For ZnCdHgTe3 (P3m1), the mean nearest-neighbour distance depends on the biaxial strain in the (0001) plane. This search finds the biaxial strain in the (0001) plane that gives a mean nearest-neighbour distance of 2.7185 Å, within 0.0010 Å. The calculations are done with PBEsol in the unnamed code. The available settings are limited to -3.6, -2.4, -1.2 and 0 %.

The first run is at -3.6 %. It gives 2.6902 Å.

The value so far is too low. Since stretching a crystal usually moves its atoms apart, the next setting is taken from the side this points to. That setting is -2.4 %. It gives 2.6988 Å.

A straight line through the last two runs reaches the target at about +0.3 %. The nearest available setting is 0 %. The run at 0 % gives 2.7191 Å.

The result is close enough to the target. The search finishes after three runs.

The following table summarizes every run. Rows follow the order in which the runs were made.

| strain (%) | mean nearest-neighbour distance (Å) |
|---|---|
| -3.6 | 2.6902 |
| -2.4 | 2.6988 |
| 0 | 2.7191 |